Which of these 13 crystals of space group Immm that contain phosphorus has a volume per atom of 40.79 Å³, to within 1.00 Å³? We work through them one at a time with PBE in VASP 6.6.1. Below is the mean atomic mass of each candidate, known before the search starts.

```
candidate    mean atomic mass (u)
InP                         72.90
PrHoNi2P4                   68.39
Sr3Fe2Ni4P6                 53.01
RuP2                        54.34
Sr3Co6Ge4P2                 64.60
Cs2HfAsP                   110.04
Sc5Ni4Si2P4                 42.64
Sc2AlP3                     34.97
Cs2ZrAsP                    92.59
TaNb2P3                     76.61
PrV4P12                     42.14
Cs2TiAsP                    83.92
NbPS                        51.98
```

For crystals of space group Immm that contain phosphorus, earlier results show a volume per atom that is mostly larger where the mean atomic mass is higher. We let this guide which candidate to try. The first candidate is Sc2AlP3. Its volume per atom comes out as 18.09 Å³. The result is below the target. We move to a higher mean atomic mass and pick TaNb2P3 (76.61 u), which gives 16.46 Å³. With TaNb2P3 we went further from the target instead of closer. The mean atomic mass clearly does not decide everything, but we continue. To bring the value up we choose a higher mean atomic mass: Cs2HfAsP has 110.04 u and gives 41.03 Å³. This is within the tolerance, so the search ends with this crystal after three runs.